Screening sheets that contain iodine by electron affinity

Which of 11 sheets that contain iodine has an electron affinity of 3.694 eV, within 0.070 eV? We calculate the electron affinity one candidate at a time with r2SCAN+D3(BJ) in VASP. For each candidate, the table gives the band gap known from earlier calculations.

| candidate | form | band gap (eV) |
|---|---|---|
| LaI3 | single layer | 3.592 |
| LaIO | single layer | 3.950 |
| CuI | 5 layers | 2.164 |
| PbI2 | parallel, I over a deeper I | 2.866 |
| SbAsI6 | single layer | 2.285 |
| NbI2O | 2 layers | 1.136 |
| HgI2 | 5 layers | 1.604 |
| CdI2 | 3 layers | 2.771 |
| BiSbI6 | 2 layers | 2.415 |
| Cd2I3Cl | 2 layers | 2.540 |
| Mg3ICl5 | single layer | 5.861 |

Earlier results for sheets that contain iodine show that those with a larger band gap mostly have a smaller electron affinity. We use this to guide the choice.

The search begins with CdI2 and obtains 3.830 eV.

Since the value is too high, we choose PbI2, with a larger band gap of 2.866 eV, and obtain 3.726 eV.

The result satisfies the target 3.694 eV, so the search ends here. It takes two runs.